The task is to find, among 10 crystals of three elements, a crystal with a longitudinal speed of sound of 5.7 km/s, to within 0.1 km/s. Each candidate is calculated separately with PET-OMat-S in UPET. The following table gives the mean nearest-neighbour distance of the candidates, taken from earlier calculations.

\begin{tabular}{lr}
\hline
candidate & mean nearest-neighbour distance (Å) \\
\hline
AuPdGe2 (Pmn2\_1) & 2.583 \\
Fe3PdIr3 (R3) & 2.605 \\
Sc3BBi (Pm-3m) & 2.540 \\
TiRu2W (P4/mmm) & 2.651 \\
NbPt2Si3 (Pmc2\_1) & 2.473 \\
AlInAs2 (P-4m2) & 2.542 \\
GaAlAs2 (P4/mmm) & 2.672 \\
ZrCr3N4 (Cmmm) & 2.101 \\
TaMoN2 (P3m1) & 1.974 \\
AlCo2Ge2 (P-3m1) & 2.396 \\
\hline
\end{tabular}

For crystals of three elements, earlier results link a larger mean nearest-neighbour distance to a lower longitudinal speed of sound in most cases. The choice of candidates follows this rule.

Starting with AuPdGe2, we get 3.5 km/s.

This is too low, so the next candidate has a smaller mean nearest-neighbour distance: ZrCr3N4, with 2.101 Å. It gives 7.8 km/s.

Drawing a straight line through the last two results gives a mean nearest-neighbour distance of about 2.336 Å for the target. Next, then, is AlCo2Ge2 (2.396 Å), with 5.7 km/s.

The result matches the target of 5.7 km/s, so this is the crystal sought. The search ends after three runs.